At which strain along [010] under uniaxial stress does the band gap of HfTiO4 (Cm) reach 3.07 eV, to within 0.01 eV? Calculations with PBE in VASP are used to find out. The choice of settings is limited to -2, -1, 0, +1 and +2 %, and no further values can be calculated.

At 0 %, the starting point, the result is 3.05 eV. The result falls short of the target, but it does not tell us which way to go. A second run at −2 % gives 3.09 eV. From the last two runs, a linear estimate places the target near −1.0 %. The run at −1 %, the nearest available, yields 3.07 eV. That is close enough to the target to count, and the search ends here.